Our task is to find the thickness of a film with (100) faces at which Nb2RuWN3 (Imm2) has a mean nearest-neighbour distance of 2.0491 Å, within 0.0010 Å. We shall do this by running PBEsol calculations in Quantum ESPRESSO 7.5. Runs are possible at 4.2, 6.3, 8.4 and 10.5 Å, and at no other settings in between or beyond these.

The first run, at 6.3 Å, gives 2.0636 Å.

We are above the target, and we cannot tell from one result which way to go. A run at 10.5 Å gives 2.0708 Å.

That was the wrong direction, so the next run is at 4.2 Å, on the opposite side. The result is 2.0493 Å.

This is near enough to 2.0491 Å, so we stop after three runs.